### Tuning the volume per atom of HfNbGe4 (F222) by biaxial strain in the (001) plane

The biaxial strain in the (001) plane is sought at which HfNbGe4 (F222) has a volume per atom of 16.74 Å³, with a tolerance of 0.08 Å³. Calculations with PBE in GPAW decide the question. The set of permitted settings is restricted to -3, -1.5, 0, +1.5 and +3 %.

The search begins at +1.5 %, where the value obtained is 17.56 Å³.

Present result: too high. Relevant relation: stretching a crystal usually gives it more volume. Next setting: -1.5 %. Result at -1.5 %: 16.79 Å³. The tolerance is met, and no further runs are needed. The search took two runs.